We search for the strain along [100] under uniaxial stress that brings the density of states near the Fermi level of Sr2NbRuO6 (P4/mmm) to 0.283 states/eV per atom within 0.010 states/eV per atom, using PBE in VASP 6.6.1. Runs are available at -4.5, -3, -1.5 and 0 % and at no other setting.

A first calculation at 0 % gives 0.246 states/eV per atom. Because the first run sits at an extreme setting and falls short of the target, every remaining candidate lies on one side of it. The next run uses -1.5 % and yields 0.253 states/eV per atom. The change points the right way but falls short. We go on to -3 % and obtain 0.302 states/eV per atom. The search ends without a suitable setting. The target of 0.283 states/eV per atom lies between the results for -3 % and -1.5 %, which are neighbours, but neither falls within the tolerance. The closest is -3 %, with 0.302 states/eV per atom, and a straight line between the two results reaches the target at about -2.4 %.